The question addressed is which of 12 crystals of space group P6_3/mmc that contain nitrogen has a Young's modulus of 140.4 GPa, within 10.0 GPa. The Young's modulus is calculated one candidate at a time with PET-OMAD-S in UPET 0.3.1.

The formation energy of each candidate, as known from earlier calculations, is listed in the following table.

| candidate | formation energy (eV/atom) |
|---|---|
| VZn3N3 | -0.240 |
| AlCN2 | -0.258 |
| AlW2N | -0.111 |
| AlSn2N | 0.323 |
| GaCN2 | 0.133 |
| NbMoN2 | -0.933 |
| GaSn2N | 0.255 |
| Hf2SN2 | -1.903 |
| RuMoN2 | -0.129 |
| TlCN2 | 0.359 |
| ScN | -1.965 |
| Hf4AlN3 | -1.564 |

For crystals of space group P6_3/mmc that contain nitrogen, it is known from earlier results that a higher formation energy mostly goes with a lower Young's modulus. Candidates are chosen with this in mind. A first calculation was made for NbMoN2, giving 518.9 GPa. The last result lies above the target, which points to a crystal with a higher formation energy. TlCN2, at 0.359 eV/atom, produces 36.1 GPa. From a straight line through the last two points, the target is expected at a formation energy of about 0.080 eV/atom. The run was made for GaCN2, whose formation energy of 0.133 eV/atom is closest, giving 138.3 GPa. This is the crystal that was looked for, and no further candidates are examined. In total, three runs were required.